The task is to find, among 9 crystals that contain nitrogen, a crystal whose band gap is 0.71 eV to within 0.09 eV. Each candidate is calculated separately using GPAW with revPBE+D3(BJ). The starting point was a set of structures relaxed earlier with PBE.

The mean atomic mass of each candidate is already known and is listed below.

```json
[
  {"candidate": "Ga2In4As4PN", "structure": "C222", "mean atomic mass (u)": 79},
  {"candidate": "Al4GaBN6", "structure": "Cm", "mean atomic mass (u)": 23},
  {"candidate": "MgGeN2", "structure": "R-3m", "mean atomic mass (u)": 31},
  {"candidate": "GaInN2", "structure": "Cm", "mean atomic mass (u)": 53},
  {"candidate": "ZnGeN2", "structure": "R-3m", "mean atomic mass (u)": 42},
  {"candidate": "GaIn2As2N", "structure": "I-4m2", "mean atomic mass (u)": 77},
  {"candidate": "GeSnN2", "structure": "R-3m", "mean atomic mass (u)": 55},
  {"candidate": "Al2GaInN4", "structure": "P-42m", "mean atomic mass (u)": 37},
  {"candidate": "Ga2AsN", "structure": "R3m", "mean atomic mass (u)": 57}
]
```

Earlier results for crystals that contain nitrogen show that those with a higher mean atomic mass mostly have a smaller band gap, and I used this to guide my choice.

First I calculated Al2GaInN4, and the band gap is 1.82 eV. Since the result is too high, I moved to GaInN2, whose mean atomic mass is higher at 53 u. The result is 0.41 eV. The value is too low. So the next pick is ZnGeN2, whose mean atomic mass is lower, at 42 u. It gives 0.74 eV. This crystal is the one that matches the target of 0.71 eV, so the search is complete.